## Biaxial strain in the (001) plane and the band gap of ZnH8Br2N4 (C2/m)

The search described here concerns the biaxial strain in the (001) plane at which the band gap of ZnH8Br2N4 (C2/m) attains 4.195 eV, allowing a deviation of 0.005 eV. It relies on calculations with PBEsol, run in VASP. Calculations can be performed only at the following settings: -1, 0, +1 and +2 %.

The first run, at 0 %, gives 4.230 eV. The result lies above the target. Since one run alone does not show which way to go, a further calculation follows at −1 %. It yields 4.263 eV. A straight line through the last two runs reaches the target at about +1.1 %. The nearest available setting is +1 %, which gives 4.197 eV. This agrees with the target within the tolerance, so no further calculation is required.